We are looking for a crystal among 12 crystals that contain beryllium whose density is 3.91 g/cm³, give or take 0.20 g/cm³. Each candidate is calculated separately with PBE in the unnamed plane-wave code.

For every candidate, the mean atomic mass is known beforehand and listed here.

| candidate | mean atomic mass (u) |
|---|---|
| BeTe (WC type) | 68.3 |
| BeSi3 (Cu3Au type) | 23.3 |
| Be2H3 (P4/mmm) | 4.2 |
| Be3CdSe4 (I4/mmm) | 56.9 |
| BeMo (rock salt) | 52.5 |
| ZnBe2Te5 (I4/m) | 90.2 |
| Ti2Be (I4/mmm) | 34.9 |
| Be2Sb (P6/mmm) | 46.6 |
| Be3Se4 (P6_3/m) | 49.0 |
| Zn4BeO (P4/mmm) | 47.8 |
| BeTl2 (cubic Laves) | 139.3 |
| Be2Te (antifluorite) | 48.5 |

The choice is guided by what earlier results show for crystals that contain beryllium: where the mean atomic mass is higher, the density is mostly higher as well.

1. First we calculate Be3CdSe4 and get 5.00 g/cm³.
2. The value is above the target, so we go to a lower mean atomic mass. Ti2Be, with 34.9 u, gives 4.02 g/cm³.

Its value is close enough to 3.91 g/cm³, which makes it the crystal we wanted. The search took two runs.